Of 16 crystals of space group P6_3/mmc, we looked for one with a band gap of 3.16 eV to within 0.20 eV, calculating the band gap with HSE06 in VASP 6.6.1 for one candidate at a time. Structural relaxation had been done separately, with r2SCAN.

The known mean atomic mass of all candidates is given below.

```
candidate  mean atomic mass (u)
NbS                          62
AlAgS2                       50
LaN                          76
SrAl2Bi2                    112
GaInS3                       56
KCuP                         45
RbMgCl3                      43
RbVBr3                       75
RbFeCl3                      50
TaInS2                       90
LiTaS2                       63
AlAgSe2                      73
AlAgO2                       42
Sn                          119
YAgO2                        57
Ni2AuSn3                    112
```

For crystals of space group P6_3/mmc, a higher mean atomic mass had mostly come with a smaller band gap in earlier results, so the search followed that trend.

We started with LaN, which gave 1.29 eV.

This was too low, so the next candidate had a lower mean atomic mass: RbFeCl3, at 50 u. It gave 3.04 eV.

That matched the target of 3.16 eV, so the search stopped after two runs.